Which biaxial strain in the (001) plane brings the density of Ti3Al5 (Pmmm) to 3.456 g/cm³ within 0.009 g/cm³? EAM runs in LAMMPS decide it. The settings are limited to -1.5, 0, +1.5 and +3 %.

Beginning at -1.5 %: 3.521 g/cm³. Because stretching a crystal usually lowers its density and the current value is too high, +1.5 % is tried next. It gives 3.430 g/cm³.

By a linear estimate the target lies at about +0.6 %. Next run at 0 %, the nearest setting: 3.474 g/cm³. No match. The target of 3.456 g/cm³ sits between the results for the adjacent settings 0 % and +1.5 %, both outside tolerance. 0 % is closest with 3.474 g/cm³. A straight line between the two results meets the target at roughly +0.6 %.